Dependence of the density of ZnS (wurtzite) on the share of Zn replaced by Mg

To find the share of Zn replaced by Mg for which the density of ZnS (wurtzite) is 2.0 g/cm³ (within 0.1 g/cm³), I ran a series of MACE-MPA-0 calculations in MACE. Only 0, 12.5, 50, 87.5 and 100 % can be used as settings.

The first run, at 50 %, gives 2.9 g/cm³. Because the result is too high and a single point gives no direction, the next run was at 12.5 %. It yields 3.7 g/cm³. Drawing a straight line through the two most recent results puts the target at roughly 92 %. The nearest setting I can use is 87.5 %. It gives 2.2 g/cm³. A straight line through the last two runs reaches the target at about 98 %. The nearest available setting is 100 %, which gives 2.0 g/cm³. The value is within the tolerance, so the search was complete after four runs.

The following table gives the complete sequence of runs described above.

| share replaced (%) | density (g/cm³) |
|---|---|
| 50 | 2.9 |
| 12.5 | 3.7 |
| 87.5 | 2.2 |
| 100 | 2.0 |